# Choosing among crystals that contain aluminium to match a set density

Using PBEsol in SIESTA 5.4.2, we look through 15 crystals that contain aluminium one by one for a density of 7.59 g/cm³, within 0.20 g/cm³. The table below gives the mean atomic mass of each candidate, which is already known.

```
candidate       structure  mean atomic mass (u)
Ti3Ta3Al2C4          P3m1                 65.70
ZrAlAu       half-Heusler                105.06
LiAlAg2           Heusler                 62.42
AlMo4Se8            F-43m                 80.20
Al2GaInO6              R3                 33.45
Al3NiCuRu3           Amm2                 63.30
AlGa3As3N            Pmm2                 59.37
AlB2AsP2             P3m1                 30.91
AlGa3InAs4N            Cm                 66.47
Al2BiAs               R3m                 84.47
Al2B2P3N               Pm                 22.81
Mo2AlN           P6_3/mmc                 58.22
Nb2Al2CN3            Cmmm                 36.73
Mg5Al3               Amm2                 25.31
ScAl2GaO6            Imm2                 26.46
```

Earlier results for crystals that contain aluminium show that those with a higher mean atomic mass mostly have a higher density, which guides the choice.

A first calculation, for Nb2Al2CN3, yields a density of 6.08 g/cm³. Too low, then, so we look for a higher mean atomic mass and pick Mo2AlN (58.22 u). The result is 7.64 g/cm³. That makes this the crystal we were after, and the search is complete.